The question is at which share of Ge replaced by Si the volume per atom of CaGe2 (CdI2 type) reaches 21.83 Å³, within 0.10 Å³. Calculations with PET-OMat-S in UPET 0.3.1 answer it. Runs are available only at the following settings: 0, 16.7, 50, 83.3 and 100 %.

The search starts at 16.7 %. The value there is 23.27 Å³. The result is too high. A second point is needed to find the direction. At 50 % the value is 22.53 Å³. Drawing a straight line through the last two results gives about 82 %. The closest setting available is 83.3 %. It yields 21.79 Å³. This lies within the tolerance, and the search ends.